To find which of 15 crystals that contain bismuth reaches a formation energy of -1.7198 eV/atom within 0.0900 eV/atom, calculations with r2SCAN in the unnamed plane-wave code are made candidate by candidate.

The table below summarises the volume per atom of the candidates, known from earlier calculations.

| candidate | structure | volume per atom (Å³) |
|---|---|---|
| BiVO4 | I4_1/a | 12.7 |
| K3Na3Bi2 | P-6m2 | 38.2 |
| NbBiO4 | P2/c | 13.2 |
| BiSbO4 | P-4m2 | 12.8 |
| Sr2TaBiO6 | P4/mmm | 15.2 |
| CuBiS2 | Pnma | 22.0 |
| ScBiO3 | I4/mcm | 13.0 |
| CaZnBiF | P4/nmm | 20.8 |
| Ga3InBBi5 | R3m | 31.1 |
| AlBiO3 | R-3 | 15.0 |
| RhBi | NiAs type | 21.0 |
| TlBiS2 | P-6m2 | 30.7 |
| InBiF4 | Cmmm | 21.4 |
| Pt2Bi3Sb | R-3 | 25.1 |
| NaBiS2 | Fdd2 | 24.0 |

The choice is guided by earlier results for crystals that contain bismuth: in these, a larger volume per atom mostly comes with a higher formation energy. To begin with, ScBiO3 is calculated and yields -2.4029 eV/atom. Next, because the value is too low, comes CaZnBiF, whose volume per atom of 20.8 Å³ is larger. Its result is -1.7735 eV/atom. The crystal thus meets the target within the tolerance, and the search ended.